Calculations with r2SCAN in the unnamed plane-wave code serve to find the biaxial strain in the (100) plane at which the maximum zone-centre phonon frequency without LO shift of Ba2TaGaO6 (P4/mmm) equals 732.5 cm⁻¹ within 3.0 cm⁻¹. Runs could be performed at -1.2, 0, +1.2 and +2.4 % and at no other settings.

The search starts at +2.4 %, which gives 667.8 cm⁻¹. The first run, at the extreme end of the available settings, gives a value below the target, so only the settings on one side remain. The next is +1.2 %, which gives 685.3 cm⁻¹. Drawn through the last two runs, a straight line meets the target at about −2.0 %. The next run is at −1.2 %, the nearest setting, and gives 731.8 cm⁻¹. This is close enough to the target, and three runs suffice.